Let's search 13 crystals that contain gallium for one whose formation energy comes to -1.550 eV/atom, within 0.090 eV/atom, calculating one candidate at a time with PBE in CP2K. The table gives the mean atomic mass for all the candidates, known beforehand.

| candidate | structure | mean atomic mass (u) |
|---|---|---|
| GaInO3 | R-3c | 46.51 |
| GaInTeS | Pm | 86.05 |
| La2ScGaO6 | P-6m2 | 48.85 |
| ScGaO3 | R3m | 32.54 |
| AlGa2In3As3P3 | P31m | 69.05 |
| Y5GaN6 | Cm | 49.86 |
| YGaInN3 | C2/m | 52.58 |
| GaPb4 | I4/mmm | 179.70 |
| AlGa3Sb2As2 | R3m | 78.69 |
| GaInCu2Pd2 | P-6m2 | 87.41 |
| ZnGaInTe4 | I-4 | 108.62 |
| CsGaTc2O6 | P4/mmm | 49.26 |
| LaGa2 | P6/mmm | 92.79 |

We can lean on earlier results here. For crystals that contain gallium, a higher mean atomic mass mostly comes with a higher formation energy. Our first calculation is for GaInTeS, which comes to -0.450 eV/atom. The value is too high. A crystal with a lower mean atomic mass is taken next, GaInO3 (46.51 u), and gives -1.541 eV/atom. So the search is over, since this crystal is the one being looked for.